This search goes through 11 crystals that contain selenium, calculating the Debye temperature of each in turn with vdW-DF-cx in SIESTA, until one reaches 188.8 K within 4.0 K. From earlier calculations, each candidate has a known volume per atom:

| candidate | volume per atom (Å³) |
|---|---|
| Cd4Te3Se (P-43m) | 32.646 |
| PbSe (rock salt) | 29.417 |
| MgSe (wurtzite) | 27.049 |
| CsNbSe3 (cubic perovskite) | 27.207 |
| In2CdSe4 (I-4) | 28.318 |
| Mg3Te2Se (Immm) | 24.729 |
| Zn4TeSe3 (P-43m) | 24.779 |
| SeS (C2) | 22.538 |
| PbSe (NiAs type) | 29.705 |
| GePbSeS (R3m) | 24.542 |
| Sn2PbSe2S (P3m1) | 27.120 |

For crystals that contain selenium, a larger volume per atom has mostly gone with a lower Debye temperature in earlier results. The choice is guided by that. With Sn2PbSe2S as the starting point, the result is 241.4 K. Since the result exceeds the target, PbSe (rock salt) follows, with a larger volume per atom of 29.417 Å³, and yields 204.0 K. From the last two results, a straight line points to a volume per atom near 30.351 Å³. Running PbSe (NiAs type), at 29.705 Å³, gives 187.2 K. The search ends here, after three runs: this crystal meets the target, 188.8 K.